A target surface energy among films with (010) faces

The task was to identify, among 15 films with (010) faces, a crystal with a surface energy of 0.816 J/m² ± 0.060 J/m². I calculated candidates one by one using HSE06 in the unnamed plane-wave code.

The table below gives the mean nearest-neighbour distance of each candidate, taken from earlier calculations.

| candidate | crystal structure | film | mean nearest-neighbour distance (Å) |
|---|---|---|---|
| Cd4HgTe4Se(010) | Imm2 | 11.4 Å | 2.743 |
| ZnGaAgSe3(010) | Cm | 4.0 Å | 2.390 |
| BaMgF4(010) | Cmc2_1 | 7.3 Å | 2.075 |
| Ga2In2Te5S(010) | Cm | 8.3 Å | 2.555 |
| CaO2(010) | C2/c | 7.1 Å | 1.733 |
| TaGaO4(010) | P2/c | 11.2 Å | 1.893 |
| MgVO3(010) | Cmcm | 20.3 Å | 1.812 |
| CdSiN2(010) | Pna2_1 | 6.7 Å | 1.809 |
| SrS3(010) | Aea2 | 16.1 Å | 2.298 |
| Mg2CdSeS2(010) | Cmc2_1 | 7.1 Å | 2.417 |
| Ag2GeTeS2(010) | Imm2 | 5.9 Å | 2.356 |
| SrCa4O5(010) | C2/m | 5.1 Å | 2.291 |
| Zn4CdTeSe4(010) | Imm2 | 8.2 Å | 2.467 |
| MgSn2Pb2Se5(010) | Imm2 | 12.0 Å | 2.746 |
| SrZnO2(010) | Pnma | 6.6 Å | 2.050 |

For films with (010) faces, earlier results show that a larger mean nearest-neighbour distance mostly goes with a lower surface energy, and I choose the next candidate on that basis.

I began with Cd4HgTe4Se(010), whose surface energy I calculated as 0.256 J/m². Since the value falls short of the target, I took Mg2CdSeS2(010), whose mean nearest-neighbour distance is smaller at 2.417 Å. The result was 0.457 J/m². The two latest results, joined by a straight line, point to a mean nearest-neighbour distance of roughly 1.835 Å. I chose MgVO3(010), whose mean nearest-neighbour distance of 1.812 Å is closest, and got 0.812 J/m². That matches the target of 0.816 J/m² within the tolerance, so this is the crystal I was after.